### Screening crystals of space group Cm by effective hole mass

The aim is to find, among 10 crystals of space group Cm, one with an effective hole mass of 2.98 mₑ to within 0.05 mₑ. Each candidate was calculated in turn with PBE in VASP 6.6.1. Previous calculations provide the minimum direct gap for every candidate, listed below.

| candidate | minimum direct gap (eV) |
|---|---|
| Zn3Cd5S8 | 1.22 |
| ScAl3N4 | 3.70 |
| In8AsP7 | 0.30 |
| HfPbO3 | 1.84 |
| CdSn5O6 | 1.34 |
| HgPb3Se2S2 | 1.15 |
| Sc4AlInSb6 | 0.89 |
| Zn3HgTe2SeS | 0.34 |
| In2Sb2Te5Se | 0.50 |
| Al2In3BP6 | 0.62 |

Among earlier results for crystals of space group Cm, those with a larger minimum direct gap mostly have a larger effective hole mass, which guides the choice here.

We began with Zn3HgTe2SeS, which gives 0.11 mₑ.

Below the target, hence a larger minimum direct gap: ScAl3N4, with 3.70 eV, gives 2.99 mₑ.

This meets the target of 2.98 mₑ, so it is the crystal in question.